**The minimum direct gap of crystals that contain tin: locating a match**

Among 12 crystals that contain tin, which one has a minimum direct gap of 2.08 eV (within 0.07 eV)? We compute candidates singly with LDA in VASP.

From earlier calculations we already know the formation energy of every candidate. The table collects these values.

| candidate | formation energy (eV/atom) |
|---|---|
| TiSnO3 (cubic perovskite) | −2.59 |
| Ba2TiSnO6 (Pmm2) | −3.10 |
| HfSiGeSnO8 (P-1) | −2.70 |
| SnSiO4 (Pc) | −2.37 |
| CdSnO2 (P4mm) | −1.25 |
| SrCaSn2O6 (P4/mmm) | −2.53 |
| CaCdSn2O4 (Pm) | −1.84 |
| Ba2Si2SnO8 (P4bm) | −2.98 |
| Hf2SiSnO8 (Immm) | −3.19 |
| Cd4SnSeS4 (I-4m2) | −0.52 |
| SnTeO4 (Cmmm) | −1.58 |
| ZnSnO2 (P4mm) | −1.40 |

For crystals that contain tin, earlier results link a higher formation energy mostly to a smaller minimum direct gap. We pick candidates with this in mind.

1. First we compute CaCdSn2O4 and find a minimum direct gap of 1.39 eV.
2. We need a lower formation energy and take TiSnO3, with −2.59 eV/atom. It returns 0.94 eV.
3. The rule of thumb fails for TiSnO3: its result moves away from the target. The formation energy is not all that counts, and the search continues. Since the value is too low, we choose Hf2SiSnO8, with a lower formation energy of −3.19 eV/atom, and obtain 2.10 eV.

That matches the target 2.08 eV within the tolerance, and the search stops at this crystal after three runs.